Determination of the biaxial strain in the (001) plane at which MgGeN2 (Pna2_1) attains a specified mean nearest-neighbour distance

Which biaxial strain in the (001) plane gives MgGeN2 (Pna2_1) a mean nearest-neighbour distance of 1.9261 Å, to a tolerance of 0.0010 Å? Runs with PBEsol in VASP settle the question. The settings open to calculation are restricted to -1.5, -0.75, 0, +0.75 and +1.5 %.

At 0 %, the starting point, the result is 1.9128 Å. Given that stretching a crystal usually moves its atoms apart, a value that is too low points towards +0.75 %. The run at that setting gives 1.9193 Å.

Linear estimation from the last two runs suggests +1.53 %. Taking the nearest available setting, +1.5 %, one obtains 1.9259 Å. This falls within the tolerance of the target, so the search ends.